Choice of biaxial strain in the (11-20) plane for a target in-plane stress of GaN (wurtzite)

Target: an in-plane stress of 3.1 GPa for GaN (wurtzite), within 0.6 GPa. The biaxial strain in the (11-20) plane is varied, and each run is calculated with PET-OMat-S in UPET. Results can be obtained for -1.6, -0.8, +0.8 and +1.6 %, but not for intermediate or other settings.

We start at -1.6 % and obtain -6.1 GPa.
Because more stretching needs more tensile stress, a value that is too low points to the next setting, +0.8 %. It gives 3.0 GPa.
The result meets the target of 3.1 GPa within tolerance, so the search stops here, after two runs.